**Pressure required for a target minimum direct gap in TaSbO5 (Cmcm)**

At which pressure does the minimum direct gap of TaSbO5 (Cmcm) reach 1.135 eV, within 0.060 eV? Calculations with PBE in Quantum ESPRESSO 7.5 answer this. The available settings are limited to 0, 1.5, 3, 4.5 and 6 GPa.

The run at 0 GPa comes first and gives 0.870 eV. Run one, at the end of the available range, fell short of the target. This left settings on a single side only. The next choice was 1.5 GPa, with a result of 1.105 eV. This lies within the tolerance of the target, so the search ends.